At which share of Si replaced by Hf does the formation energy of TiSi3O8 (Immm) come to −2.800 eV/atom? We accept results within 0.030 eV/atom. The calculations use PBEsol in GPAW. Only the following settings are possible for the runs: 0, 33.3, 66.7 and 100 %.

The first result, at 0 %, is −2.751 eV/atom.

The search started at one end of the range, and the result was too high. That leaves only the settings on one side. I chose 66.7 % for the next run. The result was −3.117 eV/atom.

Since the target is between the values at 0 % and 66.7 %, we run at 33.3 %. This gives −2.883 eV/atom.

0 % and 33.3 % are neighbouring settings. Their results enclose the target of −2.800 eV/atom. Still, both miss the tolerance. The nearer result is for 0 %, at −2.751 eV/atom. A straight line between them meets the target at about 12 %.

Table of all runs, in the order they were carried out:

```
share replaced (%)  formation energy (eV/atom)
0                                       −2.751
66.7                                    −3.117
33.3                                    −2.883
```